**Longitudinal speed of sound across crystals of space group C2/m**

Among 9 crystals of space group C2/m, I searched for one with a longitudinal speed of sound of 2.673 km/s, within 0.200 km/s. The calculations used PBEsol in the unnamed plane-wave code, one candidate per run.

Earlier calculations give the mean nearest-neighbour distance of each candidate. Here they are:

```
candidate   mean nearest-neighbour distance (Å)
In5Ag2                                     3.06
Ta2Br                                      2.68
NbCo4Mo                                    2.49
Sc5InN6                                    2.21
Sc5AlN6                                    2.17
MgVSe2                                     2.63
Al2Ga2SnO8                                 1.85
Sc6As2S                                    2.61
Sc5GaN6                                    2.20
```

Among crystals of space group C2/m, a larger mean nearest-neighbour distance mostly goes with a lower longitudinal speed of sound. That is what earlier results show. It guided my choice here.

I started with Sc6As2S, which gives 6.056 km/s.

That is too high. So the next candidate has a larger mean nearest-neighbour distance: In5Ag2, at 3.06 Å. It gives 2.696 km/s.

That matches the target of 2.673 km/s. The search ends with this crystal, after two runs.